**Which of the crystals of four elements reaches a chosen formation energy**

We look among 9 crystals of four elements for one whose formation energy equals −1.4538 eV/atom to within 0.0800 eV/atom. Each candidate in turn receives a PBE calculation in CP2K 2026.2.

We know the mean atomic mass of all candidates in advance, as the table below shows.

```
candidate,structure,mean atomic mass (u)
Zn2PbSe2S,P-3m1,87.99
Zr2HfTiSe8,I-42m,86.71
NbAgIrMo,Pmm2,122.24
BaSr2Zr3O9,P4/mmm,48.68
SnGeSiC,R3m,57.86
CaMg2HgO4,R3m,44.16
GaInCuO4,Imma,44.58
ZnHgTeS,P3m1,106.41
YSc2Al2N5,C2/m,30.28
```

Within crystals of four elements, a crystal with a higher mean atomic mass mostly also has a higher formation energy, according to earlier results. The choice of the next candidate rests on this.

We begin with SnGeSiC, which gives 0.3920 eV/atom.

We are above the target and move to YSc2Al2N5, whose mean atomic mass of 30.28 u is lower. This gives −1.4650 eV/atom.

This is the crystal the search looks for, and the search ends after two runs.